**Finding the isotropic strain that gives GaN (wurtzite) the volume per atom we want**

Here we're looking for the isotropic strain that gives GaN (wurtzite) a volume per atom of 13.25 Å³, within 0.06 Å³. The calculations are done with PBE in the unnamed code. The runs are limited to -1.95, -0.87, -0.69, 0, +0.86, +2.28, +3.74 and +4.11 %, with nothing in between.

First try: 0 %, which gives 11.76 Å³. So far the result is too low. The physics helps here: a stretched lattice has more volume per atom. Following that, we pick +2.28 %, which comes out at 12.58 Å³.

If you draw a straight line through the last two points, it reaches the target near +4.14 %. So we go to +4.11 %, the closest available, and get 13.27 Å³. This result meets the target within the tolerance, and with three runs made, we're finished.

All the runs we just went through are collected below, in the order they were made.

```
strain (%)  volume per atom (Å³)
0                          11.76
2.28                       12.58
4.11                       13.27
```